**Selection among films that contain chlorine by ionisation energy**

Among 10 films that contain chlorine, one with an ionisation energy of 5.21 eV to within 0.09 eV is sought. Candidates are calculated one after another, using PBE in GPAW. The band gap of each candidate is known from earlier calculations and is listed below.

```
candidate          crystal structure    film  band gap (eV)
AlCuNCl(11-20)                  P3m1   8.1 Å            1.2
AgCl(001)                  rock salt  14.0 Å            1.0
NaCuCl2(11-20)                  P3m1   8.1 Å            1.8
CaCdAsCl(11-20)                P-6m2   7.0 Å            1.7
LiCl(110)                  rock salt  14.3 Å            5.2
Cs2GaAgCl6(11-20)              P-3m1   7.4 Å            2.5
ZnCl2(110)                     I-42d   6.2 Å            3.9
Li3AgBrCl3(100)                 I4mm  10.3 Å            2.7
Cu2ICl(010)                   Pmc2_1  21.0 Å            0.8
LiCuCl2(11-20)                  P3m1   3.9 Å            2.5
```

Within films that contain chlorine, earlier results associate a larger band gap mostly with a higher ionisation energy, which guides the choice.

1. Cu2ICl(010) is calculated first. Its ionisation energy is 4.76 eV.
2. Since the value falls short of the target, the search moves to a larger band gap and takes AlCuNCl(11-20) (1.2 eV). Its result is 5.17 eV.

With this result the target of 5.21 eV is met within the tolerance, and the search among the crystals ends here.